## Which of the crystals of space group R3 has the elastic constant C12 we need

Among 10 crystals of space group R3, the aim was to find one whose elastic constant C12 is 17 GPa, give or take 3 GPa. Each candidate was calculated in turn with PET-MAD-S 1.6, using UPET.

The table below gives the mean nearest-neighbour distance for each candidate, taken from earlier calculations.

| candidate | mean nearest-neighbour distance (Å) |
|---|---|
| GeSn6C5 | 2.231 |
| LuGaIn2O6 | 2.050 |
| CuAuSn2 | 2.647 |
| LuGaO3 | 2.007 |
| Cd2SiGeO6 | 1.894 |
| K6NbPSe8 | 2.679 |
| Ga2In2N3F3 | 1.978 |
| Na2TaVO6 | 1.914 |
| Na2VBiO6 | 1.994 |
| Cu3Au2PdSn6 | 2.622 |

Among crystals of space group R3, a larger mean nearest-neighbour distance usually goes with a lower elastic constant C12, at least in earlier results. That steered which candidates I picked.

The first candidate was Cu3Au2PdSn6, with an elastic constant C12 of 84 GPa. Too high, so I moved to a crystal with a larger mean nearest-neighbour distance, namely K6NbPSe8 (2.679 Å), which gave 18 GPa. This crystal fits the target, so no further candidates needed checking.